The search described here concerns the isotropic strain at which the shortest interatomic distance of Ru (hcp) attains 2.617 Å, allowing a deviation of 0.008 Å. It relies on calculations with r2SCAN, run in the unnamed code. Results can be obtained at -2.65, -0.73, 0, +0.77, +5.49 and +5.56 %, and at no other settings.

The first run, at 0 %, gives 2.641 Å. The result so far is too high. The relation that stretching the lattice lengthens the bonds determines the side on which the search continues, and the calculation at −2.65 % yields 2.571 Å. A straight line through the last two runs reaches the target at about −0.909 %. The nearest available setting is −0.73 %, which gives 2.622 Å. The value falls within the accepted tolerance, which brings the search to an end after three runs.